Matching a target minimum direct gap within crystals that contain lithium

To find a crystal among 11 crystals that contain lithium with a minimum direct gap of 1.52 eV to within 0.20 eV, sequential PBEsol+D3(BJ) calculations were carried out in GPAW 26.7.0. The geometries were taken from an earlier relaxation with PBEsol. The mean atomic mass, already known for every candidate, is listed in the following table.

| candidate | mean atomic mass (u) |
|---|---|
| KLiZnS2 (I-4m2) | 35 |
| Li4BrCl3 (C2/m) | 27 |
| NaLiIn4Ag2S8 (C2) | 60 |
| LiNO2 (Imm2) | 13 |
| LiInSe2 (I-42d) | 70 |
| LiGaO2 (P4_12_12) | 27 |
| LiSiBO4 (I-4) | 16 |
| LiAlO2 (P4_12_12) | 16 |
| Li2PbO3 (Cmc2_1) | 45 |
| LiInS2 (P3m1) | 46 |
| LiGaHg2Te4 (I-4) | 124 |

Candidates were chosen according to earlier findings for crystals that contain lithium, in which a higher mean atomic mass mostly accompanied a smaller minimum direct gap. First, 7.01 eV was obtained for LiSiBO4. This result was too high, so a crystal with a higher mean atomic mass was taken next: LiGaHg2Te4, with 124 u, gave 0.55 eV. As the result was too low, LiInSe2 followed, with a lower mean atomic mass of 70 u. It gave 1.63 eV. The search among crystals ended here, as this candidate matched the target within the tolerance.